The mean nearest-neighbour distance of Ca4GeN4 (P2_1/c) depends on the biaxial strain in the (010) plane, and the task is to find the setting at which it equals 2.1028 Å within 0.0020 Å. All calculations use r2SCAN in the unnamed code. Runs can be carried out only at -3, -1.5, 0, +1.5 and +3 %, so the answer has to be found among these settings.

At 0 %, the first run gives a value of 2.1143 Å. Stretching a crystal usually moves its atoms apart, as is known from physics. With the current value too high, this fixes the side on which the next setting lies, and -1.5 % was therefore run. Its result was 2.1039 Å. This is within the tolerance, and the search ends here after two runs.